The goal is a mean nearest-neighbour distance of 2.91 Å, to within 0.04 Å, among 10 crystals that contain germanium. Candidates are calculated one after another with PBE in VASP 6.6.1.

The table gives the known mean atomic mass of every candidate.

| candidate | mean atomic mass (u) |
|---|---|
| Ge4Bi3SbTe10 (Pm) | 128.6 |
| GeSn (NiAs type) | 95.7 |
| Nb2MoSi4Ge2 (Cm) | 59.9 |
| Li18Si3Ge5 (P3m1) | 22.0 |
| SiGeO4 (C2) | 27.5 |
| NiIrRu2Ge2 (P-4m2) | 99.7 |
| ZnIn4GeN6 (Cm) | 56.8 |
| Ge4PbC3 (P3m1) | 66.7 |
| BaNi2GePb (I4mm) | 106.9 |
| Y2GeO5 (C2/c) | 41.3 |

The mean atomic mass serves as a guide here, since earlier results for crystals that contain germanium show that a higher mean atomic mass mostly comes with a larger mean nearest-neighbour distance.

First run: ZnIn4GeN6, giving 2.02 Å. Since that is too low, Ge4Bi3SbTe10, with a higher mean atomic mass of 128.6 u, is next. Result: 2.87 Å. The crystal fits the target 2.91 Å. The search is finished.